The question addressed here is which biaxial strain in the (001) plane yields a mean nearest-neighbour distance of 2.139 Å for Ti3Nb2N5 (Immm), within 0.002 Å. It is answered by r2SCAN calculations in VASP 6.6.1. Only the settings -1, 0, +1 and +2 % could be sampled in the runs.

The search is started at 0 %, which yields 2.124 Å. It is known that stretching a crystal usually moves its atoms apart. With the value so far too low, +2 % was therefore calculated next, giving 2.142 Å. The target is bracketed by the runs at 0 % and +2 %. A calculation at +1 %, between the two, gives 2.133 Å. The results for +1 % and +2 %, two adjacent settings, lie on either side of 2.139 Å, and both lie outside the tolerance. +2 % gives the closest value, 2.142 Å. A linear estimate between the two results places the target at about +1.7 %.